This search looks for the pressure at which the density of Cu2HgSiS4 (I-42m) equals 5.641 g/cm³ within 0.020 g/cm³. Each run is a PBEsol calculation in GPAW. Only the following settings can be used for a run: 0, 2, 4, 6 and 8 GPa.

I start at 0 GPa, which gives 5.304 g/cm³. At this point the result was too low. It is known that pressure raises the density, so the next run used 2 GPa and gave 5.425 g/cm³. Drawing a straight line through the last two points, I expect the target at about 5.6 GPa. The run at 6 GPa, the nearest setting, gives 5.641 g/cm³. The search is complete after three runs, as the result falls within the tolerance.

Below is the full list of runs described above, from first to last.

| pressure (GPa) | density (g/cm³) |
|---|---|
| 0 | 5.304 |
| 2 | 5.425 |
| 6 | 5.641 |